## Finding the share of Sn replaced by Ge that gives SnSe (Pnma) the wanted band gap

At what share of Sn replaced by Ge does SnSe (Pnma) reach a band gap of 1.38 eV, within 0.01 eV? To find out, I run calculations with HSE06 in PySCF 2.15.1. The structures used here come from earlier relaxations with r2SCAN+rVV10. Runs are possible only at the following settings: 0, 25, 62.5, 87.5 and 100 %.

The first run, at 0 %, gives 1.14 eV.

The starting point was the extreme setting, and the value it produced was too low. Because no setting lies further out, the remaining candidates are all on one side. Running 25 % gives 1.27 eV.

The straight line through the two latest points crosses the target at roughly 46 %. At 62.5 %, the nearest setting, the value is 1.30 eV.

The value changed the right way but not enough, so I go on to 87.5 %, which gives 1.38 eV.

This meets the target of 1.38 eV within the tolerance, which ends the search.